## NaCoO2 (R-3m): strain along [1-100] under uniaxial stress needed for a chosen uniaxial stress

Target: a uniaxial stress of −2.48 GPa for NaCoO2 (R-3m), within 0.30 GPa, to be reached by adjusting the strain along [1-100] under uniaxial stress. Runs use PET-OMat-S in UPET. Calculations are available at -1, -0.5, +0.5 and +1 % and at no other settings.

First run at +1 % gives 2.67 GPa. Next run: −0.5 %, chosen because the value is too high and more stretching needs more tensile stress. It gives −1.34 GPa. A straight line through the last two runs reaches the target at about −0.93 %. The nearest available setting is −1 %, which gives −2.69 GPa. Target reached within the tolerance after three runs, so no further runs are needed.